## Lattice parameter a of Y2Sc2In3N7 (Imm2) as a function of share of In replaced by Ga

Task: find the share of In replaced by Ga at which Y2Sc2In3N7 (Imm2) has a lattice parameter a of 3.3026 Å, within 0.0070 Å. The runs use PBEsol in VASP 6.6.1. We can run the calculation at 0, 33.3, 66.7 and 100 % only.

Start at 100 %. The result is 3.1586 Å. The first run sat at an end of the range. Its value was too low. So only the settings on one side are left. We try 66.7 % next and get 3.2008 Å. The last step went the right way, but not far enough. The next run is at 33.3 %, further on. It gives 3.2657 Å. A straight line through the last two runs reaches the target at about 14 %. The nearest available setting is 0 %. It gives 3.3056 Å. This meets the target 3.3026 Å. No further runs are needed.